# Biaxial strain in the (0001) plane required for a given minimum direct gap of MoSe2 (R3m)

This section determines the biaxial strain in the (0001) plane for which the minimum direct gap of MoSe2 (R3m) is 2.149 eV within 0.020 eV. All runs use HSE06@PBE in GPAW. Before the calculations, the structures were relaxed using PBE+D3(BJ). Runs are available at -1, 0, +1 and +2 % and at no intermediate or further settings.

At 0 %, the first calculation gives 2.025 eV.

The first value is under the target. To find which way to go, +1 % is tried next, which gives 1.901 eV.

Drawing a straight line through the last two points puts the target near −1.0 %. The run at −1 %, the nearest available setting, gives 2.153 eV.

Since this is close enough to 2.149 eV, the search is complete.